Search among films with (11-20) faces that contain oxygen for a target electron affinity

Candidates are taken from 9 films with (11-20) faces that contain oxygen and calculated one by one with CP2K at the PBE level, until one has an electron affinity within 0.100 eV of 4.993 eV. Structure relaxation was carried out with PBEsol prior to the calculations reported here. Earlier calculations give the following band gap for each candidate.

```
candidate            crystal structure                    film  band gap (eV)
Mg3Zn5Sn2O10(11-20)                  –  8 Å, Sn at the surface           1.89
NbCuO3(11-20)                     R-3c                   5.1 Å           1.67
TiZnO3(11-20)                      R-3                   7.6 Å           2.98
AlGaIn2O6(11-20)                   R-3                   5.3 Å           1.55
MgGaInO4(11-20)                    R3m                   6.7 Å           1.85
LiAlO2(11-20)                     R-3m                   8.4 Å           3.55
NaYSO(11-20)                      P3m1                   4.2 Å           2.67
GaAgO2(11-20)                     P3m1                   4.7 Å           1.15
La2O3(11-20)                     P-3m1                   9.8 Å           2.69
```

In earlier results for films with (11-20) faces that contain oxygen, band gap and electron affinity mostly move in opposite directions: a larger band gap means a smaller electron affinity. This informs which candidate is tried.

First calculated: AlGaIn2O6(11-20), with an electron affinity of 4.855 eV.

Below target. A candidate with a smaller band gap is taken: GaAgO2(11-20), band gap = 1.15 eV, giving 4.987 eV.

Search complete: this crystal meets 4.993 eV.